The task: find one of 11 crystals of space group P4/nmm that contain gallium whose Young's modulus is 80.2 GPa, within 8.0 GPa. We calculate candidates one by one with PET-OMat-S in UPET 0.3.1. For each candidate, earlier calculations provide the formation energy. We list these values below.

<table>
<tr><th>candidate</th><th>formation energy (eV/atom)</th></tr>
<tr><td>GaIrRe6</td><td>0.0728</td></tr>
<tr><td>YMnGa</td><td>-0.3341</td></tr>
<tr><td>Cr4AlGa</td><td>-0.0782</td></tr>
<tr><td>SrGa2CdPd</td><td>-0.5376</td></tr>
<tr><td>YTiGa</td><td>-0.4308</td></tr>
<tr><td>ZnCr4Ga</td><td>0.0622</td></tr>
<tr><td>Mn2GaCo4Si</td><td>-0.3585</td></tr>
<tr><td>Cr4GaIn</td><td>0.1287</td></tr>
<tr><td>BaZn2Ga2</td><td>-0.3400</td></tr>
<tr><td>MgCr4Ga</td><td>0.1578</td></tr>
<tr><td>LaZn2GaAs</td><td>-0.5129</td></tr>
</table>

Among crystals of space group P4/nmm that contain gallium, a higher formation energy mostly goes with a higher Young's modulus, as earlier results show. This guides our next pick.

The search begins with ZnCr4Ga, at a Young's modulus of 163.6 GPa. Above the target. Next comes YMnGa, with a lower formation energy of -0.3341 eV/atom. It gives 78.3 GPa. YMnGa gives 78.3 GPa, which meets the target of 80.2 GPa. We stop after two runs.